The task is to find a crystal with a density of 6.36 g/cm³ among 13 crystals of four elements. A result within 0.20 g/cm³ counts. We run PET-OMat-S in UPET 0.3.1, one candidate at a time. We already know the mean atomic mass for every candidate. Here it is:

```json
[
  {"candidate": "Y3BePS4 (P-43m)", "mean atomic mass (u)": 48.33},
  {"candidate": "TiRuPb2O6 (P4/mmm)", "mean atomic mass (u)": 65.93},
  {"candidate": "YSc2AlN4 (C2)", "mean atomic mass (u)": 32.73},
  {"candidate": "Na3LiBr3Cl (R3m)", "mean atomic mass (u)": 43.88},
  {"candidate": "Mg4ZnCdO6 (P-3m1)", "mean atomic mass (u)": 30.92},
  {"candidate": "AlIn5As3P3 (P3m1)", "mean atomic mass (u)": 76.56},
  {"candidate": "GaInCdO4 (Imma)", "mean atomic mass (u)": 51.56},
  {"candidate": "Zr2Ge3Sn2C (R3m)", "mean atomic mass (u)": 81.22},
  {"candidate": "Nd2VZnO6 (P4/mmm)", "mean atomic mass (u)": 50.08},
  {"candidate": "Mg2VInO6 (Cc)", "mean atomic mass (u)": 31.04},
  {"candidate": "Al3In5Sb6As2 (Pm)", "mean atomic mass (u)": 95.97},
  {"candidate": "KBaV2O6 (Fm-3m)", "mean atomic mass (u)": 37.43},
  {"candidate": "InAu2As2P (P3m1)", "mean atomic mass (u)": 114.93}
]
```

In earlier results for crystals of four elements, mean atomic mass and density mostly rise together. So we pick candidates by their mean atomic mass.

First up: Mg2VInO6. We get a density of 4.15 g/cm³. With the result below the target, the search moved to TiRuPb2O6, whose mean atomic mass is higher at 65.93 u, and obtained 8.73 g/cm³. A linear estimate from the last two results points to a mean atomic mass near 47.88 u. The closest remaining candidate is Y3BePS4, with 48.33 u. Its result is 3.53 g/cm³. Draw a straight line through the last two results. It puts the target at a mean atomic mass of about 57.91 u. Of the candidates left, GaInCdO4 comes nearest, at 51.56 u. It gives 6.48 g/cm³. We have found the crystal we were looking for. The search is over.